The question was at which biaxial strain in the (100) plane the volume per atom of SiGe4 (C2/m) would reach 23.691 Å³, within 0.060 Å³, and we answered it with PET-OMat-S calculations in UPET. Only the settings -1.6, -0.8, 0, +0.8 and +1.6 % are admissible for the calculations.

The first run, at +0.8 %, gave 23.385 Å³. Since stretching a crystal usually gives it more volume, and our value was too low, we went to +1.6 % next. It came out at 23.678 Å³. This was close enough to 23.691 Å³, so no further runs were needed.